## Finding a crystal with a set density of states near the Fermi level among crystals of space group P3m1

Among 10 crystals of space group P3m1, I am looking for one with a density of states near the Fermi level of 0.100 states/eV per atom, within 0.020 states/eV per atom. I calculate the density of states near the Fermi level one candidate at a time with LDA in GPAW. The starting point was a set of structures relaxed earlier with rev-vdW-DF2. For every candidate I already have the mean atomic mass, given in this table.

| candidate | mean atomic mass (u) |
|---|---|
| VSnSe2S2 | 65 |
| TaWSe2S2 | 98 |
| Al2In2AsN3 | 50 |
| PtSiSnC | 88 |
| ReMoTeSe3 | 108 |
| TiVPtSe6 | 85 |
| GeSn5C4 | 71 |
| Ga3InSbN3 | 61 |
| VSnTe3Se | 105 |
| Si5GeC4 | 26 |

Among crystals of space group P3m1, earlier results show that a higher mean atomic mass mostly goes with a higher density of states near the Fermi level. I let this guide which candidate to try.

The first calculation, for VSnTe3Se, gives 0.627 states/eV per atom. Above target, so the next candidate is Al2In2AsN3, with a lower mean atomic mass of 50 u. It gives 0.100 states/eV per atom. I therefore ended the search here, since this is the crystal I set out to find.